Finding the biaxial strain in the (11-20) plane that gives Zn2TeSe (P3m1) a chosen volume per atom

This section determines the biaxial strain in the (11-20) plane that brings the volume per atom of Zn2TeSe (P3m1) to 25.42 Å³ within 0.03 Å³. The calculations use Stillinger-Weber in LAMMPS 22 Jul 2025. We can run the calculation only at -0.75, 0, +0.75 and +1.5 %.

We start the search at +0.75 %, which gives 25.86 Å³. So far the value is too high. Given that stretching a crystal usually gives it more volume, the search turns to 0 %, where the calculation yields 25.64 Å³. The last two runs, joined by a straight line, point to roughly -0.75 %. We choose -0.75 %, the nearest available setting, and find 25.42 Å³. The value falls within the tolerance, which concludes the search.